## A target volume per atom among crystals of space group I-42m

Among 10 crystals of space group I-42m, which one reaches a volume per atom of 19.709 Å³ within 0.400 Å³? The volume per atom is calculated for a single candidate at a time, using PBEsol in Quantum ESPRESSO. The mean atomic mass needs no new calculation. The values for all candidates are these:

```
candidate,mean atomic mass (u)
ZrNb2GeO8,39.80
Al2GaInN4,36.82
Cu2ZnSnS4,54.93
BaCaZr2O6,45.59
Al2GaPN4,26.34
La4Mn3FeSi4,74.05
Au3AsS4,99.26
HfSn3O8,55.22
BaNbAl2O6,38.02
Al4CSN2,22.50
```

For crystals of space group I-42m, earlier results suggest that the volume per atom is mostly larger where the mean atomic mass is higher. We let this guide the search.

For the first candidate, Au3AsS4, the calculation gives 21.717 Å³. Too high, so we move to a lower mean atomic mass and try HfSn3O8 (55.22 u). Its result is 11.336 Å³. To bring the result up, we choose La4Mn3FeSi4, whose mean atomic mass is higher at 74.05 u. The calculation gives 19.625 Å³. Its value matches the target of 19.709 Å³ within the tolerance, so this is the crystal the search was meant to find.